We ask which of 8 crystals of space group R-3m has a Fermi velocity of 3.4 ×10⁵ m/s, within 0.1 ×10⁵ m/s, and calculate the Fermi velocity one candidate at a time with revTPSS in VASP. The crystal structures stem from an earlier PBE relaxation.

The following table lists the mean atomic mass, known beforehand for every candidate.

| candidate | mean atomic mass (u) |
|---|---|
| FePt | 125 |
| Ti2CN | 30 |
| HgSnSe2 | 119 |
| FeNi | 57 |
| CuPt | 129 |
| FeCo | 57 |
| NiCu | 61 |
| NiRu | 80 |

The choice follows a trend in earlier results for crystals of space group R-3m: a higher mean atomic mass usually comes with a higher Fermi velocity. The search starts with FeCo and yields 3.0 ×10⁵ m/s. The value falls short, so we move to NiCu, with a higher mean atomic mass of 61 u. It returns 3.4 ×10⁵ m/s. With this result the search finds its crystal and stops after two runs.